**Target density: a search through crystals that contain copper**

Aim of this series: pick out, from 12 crystals that contain copper, a crystal with a density of 7.905 g/cm³ within 0.100 g/cm³, calculating one candidate at a time with PBE in the unnamed code.

Before the runs, the mean atomic mass of all candidates was available, as follows.

```
candidate    structure  mean atomic mass (u)
NiCu2Te3         P-6m2                    95
Al5Ni2Cu3       P4/mmm                    44
In6CoCu2Ag3       P2/m                   100
Ga3Cu3Sn2         P4mm                    80
CuBiH4            Cmmm                    46
MnCuAs            Pnma                    64
Ca3Cu2HgO6        P2/m                    45
Cu4P2O9            P-1                    31
La4CuPdO8         C2/m                    61
SrCu2O3           Pmmn                    44
Cu2Pt           I4/mmm                   107
In3Cu5O4            P2                    61
```

Among crystals that contain copper, a higher mean atomic mass had mostly gone with a higher density in earlier results. The search was steered by this.

Run 1 was on MnCuAs. The density came to 7.290 g/cm³.

Result too low. Moved to a higher mean atomic mass with Ga3Cu3Sn2 (80 u): 7.311 g/cm³.

The last result was below the target. Next was NiCu2Te3, chosen for its higher mean atomic mass of 95 u, and it gave 6.340 g/cm³.

For NiCu2Te3, the result moved away from the target, against the expected trend. The mean atomic mass alone did not settle it. The search was continued. Result too low. Moved to a higher mean atomic mass with Cu2Pt (107 u): 13.499 g/cm³.

From a straight line through the last two points, the target lay at a mean atomic mass of about 98 u. In6CoCu2Ag3, at 100 u, was the closest match left, and it gave 7.881 g/cm³.

The value fell within the tolerance, so the search ended with this crystal.